We have 12 crystals that contain silver, and we want the one whose bulk modulus comes to 142 GPa, give or take 5 GPa. Each candidate gets its own PBEsol calculation in the unnamed plane-wave code.

The table below lists the volume per atom for each candidate, taken from earlier calculations.

```
candidate            volume per atom (Å³)
InCuAg2 (P-6m2)                     16.95
LaAg (CsCl type)                    26.42
Ag5Pt3 (R-3m)                       15.84
AgAuSn (I4/mmm)                     19.72
ZnAg2GeSe2S2 (Fmm2)                 22.48
TaAg5 (C2/m)                        16.68
Ag3Pt (I4/mmm)                      16.13
Al2CuAg (P-6m2)                     14.75
AlAgSiTe2Se2 (C2)                   26.75
AgGaS2 (I-42d)                      20.96
AlCo2Ag (P4/mmm)                    12.56
TiAgIr2 (P4/mmm)                    14.63
```

To choose the next candidate, we lean on earlier results for crystals that contain silver, which show that those with a larger volume per atom mostly have a lower bulk modulus.

We start with Ag5Pt3, and its bulk modulus comes out as 176 GPa. Too high. AgAuSn, whose volume per atom is 19.72 Å³, is larger in volume per atom and gives 99 GPa. From the last two results, a straight line says we need a volume per atom of roughly 17.55 Å³. Among the remaining crystals, InCuAg2 is nearest with 16.95 Å³. Its result is 98 GPa. That went the wrong way: InCuAg2 took us away from the target. The volume per atom is only a rough guide. As the result falls short of the target, Ag3Pt, with a smaller volume per atom of 16.13 Å³, is calculated next and gives 153 GPa. The result exceeds the target. The next choice, TaAg5, has a larger volume per atom of 16.68 Å³ and gives 141 GPa. That matches the target of 142 GPa, and we can stop after five runs.